**Pt4SeS7 (single layer): solving for the biaxial strain in its plane that yields a given effective electron mass**

We want to find the biaxial strain in its plane at which Pt4SeS7 (single layer) has an effective electron mass of 0.750 mₑ, give or take 0.009 mₑ. The runs use GFN1-xTB in tblite. You can choose from 0, +0.5, +1 and +2 %. Other settings cannot be run.

We start at +1 % and get 0.733 mₑ. Too low so far. A second run at +0.5 % will show which direction to take, and it gives 0.777 mₑ. No available setting meets the target. Neighbouring settings +0.5 % and +1 % bracket 0.750 mₑ, yet both results fall outside the tolerance. Of the two, +1 % comes closest at 0.733 mₑ, and linear interpolation puts the target near +0.81 %.